# Among crystals of four elements, one with the right longitudinal speed of sound

The goal is a crystal with a longitudinal speed of sound of 8.45 km/s, within 0.20 km/s, from a pool of 9 crystals of four elements. Calculations with PET-OMAD-S+D3(BJ), run in UPET, check the candidates one by one. The mean atomic mass of every candidate is already known and listed below.

| candidate | structure | mean atomic mass (u) |
|---|---|---|
| GaIn2Sb2As | Imm2 | 103.0 |
| ScAl2InN4 | P-42m | 33.7 |
| AlGaPN | P3m1 | 35.4 |
| LiInCd2Se4 | I-42m | 82.8 |
| YScAlN3 | P3m1 | 33.8 |
| Y2ScGaN4 | R-3m | 43.6 |
| Al2BSbAs2 | I-4m2 | 56.1 |
| YSc2AlN4 | Cm | 32.7 |
| Sc2AlInN4 | P3m1 | 36.0 |

The search is guided by earlier results for crystals of four elements, in which a higher mean atomic mass usually came with a lower longitudinal speed of sound.

First up is Y2ScGaN4, which gives 7.07 km/s. The result is too low. Aiming higher, we pick a candidate with a lower mean atomic mass, namely YSc2AlN4 with 32.7 u, and obtain 8.69 km/s. The last two results, taken along a straight line, suggest a mean atomic mass of about 34.3 u. Among the remaining candidates, YScAlN3 with 33.8 u lies closest. Its result is 8.56 km/s. This is the crystal the search was looking for, found after three runs.